We want to find the biaxial strain in the (0001) plane at which Si4SnC5 (P3m1) has a volume per atom of 11.741 Å³, give or take 0.020 Å³. The runs use PBEsol in GPAW. The choice is limited to -0.75, 0, +0.75 and +1.5 %. Runs at other settings are not possible.

A first run at +0.75 % yields 11.585 Å³.

The result so far is too low, and stretching a crystal usually gives it more volume. On that basis the search continues with +1.5 %, which returns 11.736 Å³.

This is within the tolerance, so the search ends here.